Using UPET with PET-OMat-S, we search for the pressure that gives BAsO4 (I-4) a density of 3.985 g/cm³, accepting any result within 0.030 g/cm³ of this value. Within the present set of calculations, the setting can take only the values 0, 2.5, 5 and 10 GPa, and values in between are not accessible.

A first calculation at 2.5 GPa gives a value of 3.605 g/cm³. As the current result is too low and pressure raises the density, the search continues on the side this indicates, with 10 GPa. That run gives 4.003 g/cm³. That is close enough to the target, so the search stops at this point, having taken two runs. From interpolation between the runs, a value of exactly 3.985 g/cm³ corresponds to a setting of about 9.66 GPa.